## Looking through crystals of the Cu3Au type for a target density

Which of 12 crystals of the Cu3Au type has a density of 7.419 g/cm³, within 0.300 g/cm³? We calculate the density with PBE in the unnamed code, one candidate at a time.

For every candidate, the mean atomic mass is already known. It is given in the following table.

```
candidate	mean atomic mass (u)
Sn3As	107.8
SnO3	41.7
Ga3Se	72.0
MnHg3	164.2
PtF3	63.0
NbSi3	44.3
CoSn3	103.8
NaZr3	74.2
PdGe3	81.1
Cd3O	88.3
Ta3Br	155.7
Rh3I	108.9
```

For crystals of the Cu3Au type, a higher mean atomic mass has mostly gone together with a higher density in earlier results, and this helps us decide which candidate to try. The search starts with Ga3Se, which gives 5.584 g/cm³. Too low. The next choice is CoSn3, with a higher mean atomic mass of 103.8 u, and it yields 7.603 g/cm³. This result meets the tolerance, so this crystal is the one we wanted.